Choosing the share of S replaced by Se for a desired lattice parameter a in AgGaS2 (I-42d)

The aim of this search is to find the share of S replaced by Se at which the lattice parameter a of AgGaS2 (I-42d) reaches 5.7755 Å, within 0.0100 Å. The question is answered with PET-MAD-S 1.6 calculations in UPET. Only the settings 0, 25, 75 and 100 % are available for the runs.

As a starting point, a run at 75 % yields 5.9494 Å. This is too high, and a single run does not show which way the setting should move, so a second run is made at 100 %. It gives 6.0187 Å. Since the last step led away from the target, the setting is moved to the opposite side, to 0 %, and gives 5.7734 Å. With this result the target of 5.7755 Å is met within the tolerance, and the search ends.